**In search of the right pressure: the lattice parameter c of Ga2InAsP2 (P3m1)**

Calculations with PET-MAD-S 1.6, performed in UPET 0.3.1, are used to locate the pressure at which Ga2InAsP2 (P3m1) has a lattice parameter c of 9.757 Å, within 0.010 Å. Calculations are available only at the following settings: 0, 2, 4 and 6 GPa.

An initial run is made at 0 GPa, and it gives 9.909 Å.

It is well established that pressure usually shortens the lattice parameters. As the current result was too high, the setting 4 GPa was the sensible next choice, and it returned 9.761 Å. This meets the target within the tolerance, and two runs were needed in all.